For Mo2TeSe3 (P3m1), find the biaxial strain in the (0001) plane that gives a maximum zone-centre phonon frequency without LO shift of 347.7 cm⁻¹, to within 0.5 cm⁻¹. You compute each setting with PBE+D3(BJ) in VASP. Only the settings -1.6, -0.8, 0, +0.8 and +1.6 % are available for runs.

You start at 0 % and obtain 342.9 cm⁻¹.

This lies too low. To learn which way the value moves, a second run at -1.6 % follows, giving 347.5 cm⁻¹. The value is within the tolerance, and the search ends after two runs.